Among 10 crystals of space group Cm, we are looking for a band gap of 1.516 eV, within 0.090 eV, calculating one candidate after another with PBE in GPAW. Before these calculations, we relaxed all structures with PBEsol. The mean atomic mass is already known for every candidate and is listed below.

| candidate | mean atomic mass (u) |
|---|---|
| ZnGe2SnN4 | 48.17 |
| CoNiGeS4 | 45.50 |
| MgZnSi2O6 | 24.18 |
| Ta2NbWO6 | 73.46 |
| CdSnPbTeSe2 | 120.64 |
| YSc3GaN5 | 36.35 |
| BaSrTi2O6 | 41.67 |
| In4Sb3P | 106.94 |
| Zn3Sn2Te4Se | 102.29 |
| AlInO3 | 37.96 |

Among crystals of space group Cm, a higher mean atomic mass has mostly gone with a smaller band gap in earlier results, so that is our guide here. First up is CdSnPbTeSe2, with a band gap of 0.000 eV. Since we fell short, the next candidate is Ta2NbWO6, whose mean atomic mass is lower at 73.46 u. It comes out at 0.000 eV. The value is too low, so we went for YSc3GaN5, which has a lower mean atomic mass of 36.35 u. It gives 0.490 eV. That is too low, so we moved to a crystal with a lower mean atomic mass: MgZnSi2O6, at 24.18 u. It gives 3.567 eV. We are stopping the search at this point. Based on what we have computed and on the rule we followed, the wanted mean atomic mass lies somewhere between 24.18 u and 36.35 u. None of the candidates still untried sits in that interval. For the record, YSc3GaN5's value of 0.490 eV was the closest we got.